# Pressure and the mean nearest-neighbour distance of Ta2ZnO6 (C2/m)

For Ta2ZnO6 (C2/m), the pressure is varied until the mean nearest-neighbour distance reaches 1.852 Å, within 0.001 Å. Each value comes from PBEsol in VASP 6.6.1. Only the settings 0, 5, 10, 15 and 20 GPa are available for runs.

Starting at 0 GPa, the result is 1.879 Å. The current result is too high, and pressure usually brings the atoms closer together. The search therefore moves to 10 GPa and obtains 1.864 Å. From a linear estimate the target lies at about 18.0 GPa. Running at the nearest setting, 20 GPa, yields 1.852 Å. That is close enough to the target of 1.852 Å, and no further runs are needed.